**Finding the pressure at which GaIn3Se2S2 (P3m1) reaches a target lattice parameter c**

For GaIn3Se2S2 (P3m1), the pressure is sought at which the lattice parameter c equals 15.668 Å to within 0.050 Å. The runs use PET-MAD-S 1.6+D3(BJ) in UPET 0.3.1. Calculations can be done at 0, 1.5, 3 and 6 GPa and at no other setting.

At 0 GPa, the first run gives 16.315 Å.

It is known that pressure usually shortens the lattice parameters. With the current value too high, the search continues at 1.5 GPa, which yields 15.940 Å.

By a linear estimate from the last two runs, the target lies at about 2.6 GPa. The next run is at 3 GPa, the nearest available setting, and gives 15.689 Å.

This agrees with 15.668 Å to within the tolerance, and the search is complete.